Which of 13 crystals that contain tantalum has a volume per atom of 17.10 Å³, within 0.20 Å³? We calculate the volume per atom one candidate at a time with PET-OMat-S in UPET 0.3.1.

The mean atomic mass is already known for every candidate and is listed in the table below.

| candidate | structure | mean atomic mass (u) |
|---|---|---|
| TaWMo2 | Heusler | 139.17 |
| MgTa2O6 | Cmmm | 53.58 |
| TaAl | WC type | 103.97 |
| TiTaNbC3 | P-3m1 | 59.63 |
| TaFeSb | half-Heusler | 119.52 |
| TaIrO4 | Pmmm | 72.86 |
| ZrTi2TaSi4 | Cmmm | 60.03 |
| Zr2TiTaSi4 | Pmm2 | 65.45 |
| TaVAsP | Imm2 | 84.45 |
| TaNbMoP3 | P3m1 | 77.12 |
| HfTa3Si4 | Pm | 104.21 |
| TaNbMo6 | P4/mmm | 106.19 |
| TiTa2VSi4 | Pmm2 | 71.63 |

Since earlier results for crystals that contain tantalum show a higher mean atomic mass mostly accompanying a larger volume per atom, the search among them relied on this tendency. The search starts with TaNbMoP3, for which the volume per atom is 15.51 Å³. Since the result lies below the target, we turn to a crystal with a higher mean atomic mass, namely TaAl (103.97 u), which yields 17.23 Å³. That places it within the tolerance, and the search concludes after two runs.